Candidates for a given maximum atomic spin moment from crystals that contain gallium

This search covers 12 crystals that contain gallium. The target is a maximum atomic spin moment of 2.96 μB, within 0.20 μB. PBE+U calculations in VASP 6.6.1 are run for one candidate at a time. Earlier calculations give the volume per atom for every candidate. The following table lists them.

| candidate | structure | volume per atom (Å³) |
|---|---|---|
| Eu2Y3GaCo5 | Cmcm | 20.8 |
| EuGa4Co | Cmcm | 18.5 |
| Gd2Ga5Cu3 | Ibam | 17.9 |
| GdGaPt | Pnma | 20.3 |
| Gd3Zn6Ga2 | I4mm | 19.5 |
| V2Ga2Bi2O9 | Pbam | 14.1 |
| Gd4Ga6NiSi6 | Im-3m | 18.3 |
| LiMnGaF6 | P321 | 11.9 |
| GaIn2Co3O9 | Cmcm | 11.4 |
| Gd4Ga2Pd4Si | C2/c | 20.7 |
| LiCr2Ga3O8 | R3m | 10.7 |
| Gd3GaCo3 | Cmcm | 19.5 |

Earlier results indicate a rule for crystals that contain gallium. Those with a larger volume per atom mostly show a larger maximum atomic spin moment. The search relies on this rule. Candidate one is Gd3GaCo3. Its calculated maximum atomic spin moment is 7.01 μB. Too high, so we move to a smaller volume per atom. The candidate is GaIn2Co3O9, at 11.4 Å³. The calculation yields 2.97 μB. This crystal fulfils the target of 2.96 μB. The search is complete.